We search for the share of O replaced by S that brings the mean nearest-neighbour distance of LiAgO (I4/mmm) to 2.060 Å, allowing 0.020 Å, using SevenNet-0 in SevenNet. We can run the calculation at 0, 25, 50, 75 and 100 %, but not at any other setting.

At 100 %, the first result is 2.400 Å. Run one was made at the edge of the available settings. Its value was too high, which leaves settings on one side only. Setting 50 % comes next and gives 2.124 Å.

Going further in the same direction, the run at 0 % gives 2.019 Å. The straight line through the last two results meets the target at roughly 20 %. Running at the nearest setting, 25 %, gives 2.070 Å. That meets the target of 2.060 Å within the tolerance. The search ends after four runs.